Search among crystals of space group P3m1 for a crystal with a set volume per atom

The question addressed is which of 9 crystals of space group P3m1 has a volume per atom of 32.544 Å³, within 0.700 Å³. The volume per atom is calculated one candidate at a time with PET-OMAD-S in UPET 0.3.1.

The mean atomic mass of each candidate is already known and is listed below.

```
candidate	mean atomic mass (u)
InCuAgPd	98.16
CaGeBH	31.13
AlB2PN2	17.93
Ga2In4Sb5As	106.87
SrZn2SbP	74.22
CuAuPdSn2	120.87
Zn6CdHgS8	60.11
Si3Ge2PbC2	57.59
Hg3Te2Se	155.99
```

For crystals of space group P3m1, it is known from earlier results that a higher mean atomic mass mostly goes with a larger volume per atom. Candidates are chosen with this in mind. A first calculation was made for Zn6CdHgS8, giving 20.566 Å³. Since the result was too low, CuAuPdSn2 was chosen next for its higher mean atomic mass of 120.87 u. A value of 18.622 Å³ was obtained. The result for CuAuPdSn2 moved away from the target, against the rule of thumb, so the mean atomic mass is evidently not all that counts. The search was continued. To bring the result up, a candidate with a higher mean atomic mass is needed. The next calculation is for Hg3Te2Se, with a mean atomic mass of 155.99 u, and gives 32.693 Å³. This crystal is therefore taken to be the one sought, and the search is concluded after three runs.